# Finding the pressure that gives InN (wurtzite) a chosen c-axis thermal expansion coefficient at 300 K

What pressure gives InN (wurtzite) a c-axis thermal expansion coefficient at 300 K of 3.23 ×10⁻⁶/K, within 0.06 ×10⁻⁶/K? PBEsol calculations in VASP 6.6.1 provide the answer. The choice is limited to 0, 1.5, 3 and 6 GPa, since runs are possible only there.

The first result, at 0 GPa, is 3.65 ×10⁻⁶/K. At the first setting, which lies at one end of those available, the value is too high. It follows that the next candidate is 3 GPa. This run gives 2.92 ×10⁻⁶/K. By a straight line through the last two points the target lies at about 1.7 GPa. The run at 1.5 GPa, nearest to it, gives 3.26 ×10⁻⁶/K. That is close enough to 3.23 ×10⁻⁶/K. The search needed three runs in all.